Task: find the biaxial strain in the (100) plane at which the volume per atom of SrRuO3 (I4/mcm) reaches 12.38 Å³, within 0.01 Å³. Calculations with MACE-MPA-0 in MACE 0.3.16 answer this. The answer must come from runs at -2.4, -1.6, -0.8 and 0 %, since these are the only settings that can be computed.

A first calculation at 0 % yields 12.55 Å³.

The value is too high. Since stretching a crystal usually gives it more volume, the next run uses -1.6 %, which gives 12.38 Å³. With this result inside the tolerance, the search ends. It took two runs.